## Picking out one of the crystals of space group Cm by its mean nearest-neighbour distance

Out of 12 crystals of space group Cm, which one has a mean nearest-neighbour distance of 1.958 Å, within 0.030 Å? We calculate mean nearest-neighbour distance one candidate at a time with MACE-MPA-0 in MACE 0.3.16.

Here's the mean atomic mass of each candidate, which we already know:

```json
[
  {"candidate": "AlIn2Sb2As", "mean atomic mass (u)": 95.8},
  {"candidate": "MgZnS2", "mean atomic mass (u)": 38.5},
  {"candidate": "Lu2ScNbO7", "mean atomic mass (u)": 54.5},
  {"candidate": "Al3GaIn2Sb6", "mean atomic mass (u)": 92.6},
  {"candidate": "Zn3HgSe2S2", "mean atomic mass (u)": 77.3},
  {"candidate": "CoNi4Cu", "mean atomic mass (u)": 59.5},
  {"candidate": "Zr2Si2SO7", "mean atomic mass (u)": 31.9},
  {"candidate": "SiSn2C", "mean atomic mass (u)": 69.4},
  {"candidate": "MgCu5O6", "mean atomic mass (u)": 36.5},
  {"candidate": "VAlMoGe3", "mean atomic mass (u)": 65.3},
  {"candidate": "Al7GaN8", "mean atomic mass (u)": 23.2},
  {"candidate": "Al2Ga4SbPN4", "mean atomic mass (u)": 45.1}
]
```

So to pick the next candidate, we lean on what earlier results show for crystals of space group Cm: those with a higher mean atomic mass mostly have a larger mean nearest-neighbour distance.

We begin with SiSn2C and get a mean nearest-neighbour distance of 2.184 Å. The value being too high, the search turns to Lu2ScNbO7, which has a lower mean atomic mass (54.5 u). Its calculated value is 1.978 Å. So the search stops here: this crystal is the one, found after two runs.